# Transverse strain of CoNiCu (I4mm) as a function of strain along [110] under uniaxial stress

At which strain along [110] under uniaxial stress does CoNiCu (I4mm) reach a transverse strain of 0.403 %, to within 0.040 %? This is settled by EAM calculations run in LAMMPS 22 Jul 2025. Available settings for the runs: -1, -0.5, +0.5 and +1 %, and no others.

First run at -0.5 %: 0.200 %.

Current result is too low, and a crystal that is stretched in one direction usually shrinks across it. That points to -1 %, which comes out at 0.403 %. Close enough to 0.403 %. Done after two runs.